**Search over pressure for a target lattice parameter a of HfSnO4 (Cmmm)**

Calculations with UPET at the PET-OMat-S level are used to find the pressure at which HfSnO4 (Cmmm) has a lattice parameter a of 6.781 Å ± 0.005 Å. The data set contains runs at 0, 2.5, 5 and 7.5 GPa and at no other settings.

At 0 GPa, the first calculation yields 6.849 Å. The current value is too high. Since pressure usually shortens the lattice parameters, the next setting is 2.5 GPa, which gives 6.812 Å. Fitting a straight line to the last two results puts the target near 4.6 GPa. The run at 5 GPa, the closest available setting, gives 6.778 Å. This is within the tolerance, and the search ends.

All runs, in chronological order:

```
pressure (GPa),a (Å)
0,6.849
2.5,6.812
5,6.778
```